Finding a crystal with a chosen ionisation energy among sheets that contain indium

Which of 11 sheets that contain indium has an ionisation energy of 6.215 eV, within 0.020 eV? The ionisation energy is calculated with r2SCAN+D3(BJ) in GPAW, one candidate at a time.

From earlier calculations we already know the band gap of every candidate. These values are collected in the following table.

<table>
<tr><th>candidate</th><th>form</th><th>band gap (eV)</th></tr>
<tr><td>Ga5InTe6</td><td>2 layers</td><td>1.28</td></tr>
<tr><td>GaIn5Se4S2</td><td>2 layers</td><td>1.53</td></tr>
<tr><td>Ga2In4TeSe5</td><td>single layer</td><td>1.52</td></tr>
<tr><td>Ga3In3Se4S2</td><td>2 layers</td><td>1.71</td></tr>
<tr><td>In6Te2Se3S</td><td>2 layers</td><td>1.40</td></tr>
<tr><td>InBr3</td><td>single layer</td><td>3.59</td></tr>
<tr><td>In6Se5S</td><td>single layer</td><td>2.06</td></tr>
<tr><td>GaIn5Te3Se3</td><td>single layer</td><td>1.90</td></tr>
<tr><td>InSe</td><td>4 layers</td><td>1.67</td></tr>
<tr><td>GaIn2Se3</td><td>single layer</td><td>2.16</td></tr>
<tr><td>InS</td><td>3 layers</td><td>1.68</td></tr>
</table>

Earlier calculations on sheets that contain indium show that the ionisation energy mostly increases with the band gap. This rule, which we apply only to sheets that contain indium, guides the choice. Our first choice is In6Te2Se3S, which gives 5.693 eV. Too low. We therefore choose GaIn5Te3Se3, whose band gap is larger (1.90 eV), and find 5.851 eV. The value falls short, which points to a crystal with a larger band gap. For GaIn2Se3 (band gap 2.16 eV) the calculation yields 6.168 eV. Since the value is too low, we look for a larger band gap. InBr3, at 3.59 eV, gives 7.650 eV. After four runs, the search ends without finding the crystal. The rule we followed and the values already computed point to a band gap somewhere between 2.16 eV and 3.59 eV. None of the remaining candidates lies in that window. Of all the results, that of GaIn2Se3 came closest, at 6.168 eV.